Using PBEsol in CP2K, we calculate the effective hole mass of one candidate at a time, looking among 12 crystals of three elements for one that gives 1.965 mₑ within 0.080 mₑ. The table below lists the band gap of each candidate, taken from earlier calculations.

| candidate | band gap (eV) |
|---|---|
| Si3GeO8 (C2) | 4.501 |
| AlIn4P5 (Imm2) | 0.860 |
| BaMoS4 (I4_1/a) | 0.953 |
| Nb2PbO6 (R3) | 2.652 |
| GeSnC6 (P-42m) | 0.734 |
| LuAl3O6 (R3) | 4.923 |
| ZrHfO4 (Pmma) | 3.959 |
| Cs2BrCl (P4/mmm) | 4.515 |
| MgSiS3 (R-3) | 1.514 |
| YNiSb (half-Heusler) | 0.329 |
| Sr3AsBr3 (Pm-3m) | 1.331 |
| RbLiSe (P4/nmm) | 2.234 |

Earlier results tell us something helpful about crystals of three elements: those with a larger band gap mostly have a larger effective hole mass. We let this guide the search.

1. To begin, we take GeSnC6, which gives 0.413 mₑ.
2. Since the value falls short, we look for a larger band gap. ZrHfO4 has 3.959 eV, and its result is 2.150 mₑ.
3. We are above the target, so we go to RbLiSe, whose band gap of 2.234 eV is smaller. This gives 0.870 mₑ.
4. The result is below the target. Following the rule of thumb, we move to a larger band gap and choose Nb2PbO6 (2.652 eV), which gives 1.950 mₑ.

We are now close enough to the target of 1.965 mₑ, and this crystal is the one we wanted.